### Searching among crystals that contain aluminium for a crystal with a chosen elastic constant C11

Calculations at the PET-OMAD-S level in UPET are used here to find, one by one, which of 10 crystals that contain aluminium has an elastic constant C11 of 86.0 GPa, within 5.0 GPa. From earlier calculations, volume per atom is already known for each candidate:

| candidate | volume per atom (Å³) |
|---|---|
| Al2InP2N (I-4m2) | 17.727 |
| AlIn5Sb4As2 (P3m1) | 31.444 |
| NaMg2AlTe4 (I-42m) | 33.605 |
| AlGa2As3 (P3m1) | 22.789 |
| InAlSb2 (R3m) | 31.750 |
| HfAlTlP2 (P-4m2) | 24.321 |
| GaAl3As4 (I-42m) | 22.872 |
| AlGa2In2P5 (R3m) | 22.263 |
| TiTaAl5Mo (P4/mmm) | 15.631 |
| AlGa2InAs4 (I-42m) | 24.067 |

Guiding the choice is a rule from earlier results for crystals that contain aluminium: as volume per atom rises, elastic constant C11 mostly falls.

The first candidate is Al2InP2N, with an elastic constant C11 of 167.1 GPa. Since the result is too high, HfAlTlP2 is chosen next for its larger volume per atom of 24.321 Å³, and it gives 30.6 GPa. Next, AlGa2In2P5 is chosen, since its volume per atom of 22.263 Å³ lies nearest to the 21.645 Å³ given by a straight line through the last two results. It gives 126.6 GPa. From the last two results, a straight line points to a volume per atom of about 23.133 Å³. Closest to that is GaAl3As4, with 22.872 Å³, which gives 98.8 GPa. Too high. Next is AlGa2InAs4, whose volume per atom of 24.067 Å³ is larger, with a result of 88.3 GPa. With this result the crystal that was looked for has been found.